Which of the crystals of four elements has the wanted refractive index

Calculations with PBEsol in VASP, done one candidate at a time, were used to find which of 13 crystals of four elements has a refractive index of 2.26, within 0.04.

Earlier calculations give the following minimum direct gaps for the candidates:

| candidate | structure | minimum direct gap (eV) |
|---|---|---|
| Ca3AsPO8 | R3m | 4.368 |
| AlGaCu2O4 | P-3m1 | 2.115 |
| Hf2GeSnO8 | Cmmm | 1.935 |
| Zn2BeSe2S | Imm2 | 2.002 |
| La2SnPbO6 | R-3 | 2.857 |
| ZrTiPb2O6 | Pmm2 | 2.284 |
| CaH12Br2O6 | P321 | 4.152 |
| NbInS2O2 | P2_1 | 1.760 |
| MgAl2GeN4 | I-4 | 2.995 |
| CaMgGe2O6 | R-3 | 4.047 |
| ScGa2InO6 | P3m1 | 1.956 |
| Na2MgC2O6 | R-3 | 4.519 |
| Mg2ZnCdO4 | Amm2 | 1.492 |

Previous results for crystals of four elements say that a larger minimum direct gap mostly means a lower refractive index, at least within this group. The search relies on that.

Starting with NbInS2O2, the refractive index comes out as 3.05. Since the value is too high, a larger minimum direct gap is needed. CaMgGe2O6, with 4.047 eV, gives 1.81. Linear estimate from the last two points: minimum direct gap about 3.217 eV. Nearest candidate left: MgAl2GeN4 at 2.995 eV. Result: 2.21. A linear estimate through the last two runs gives about 2.864 eV in minimum direct gap. The closest candidate not yet run is La2SnPbO6, at 2.857 eV. It gives 2.28. That is close enough to 2.26 to be within the tolerance, so this crystal is the one sought.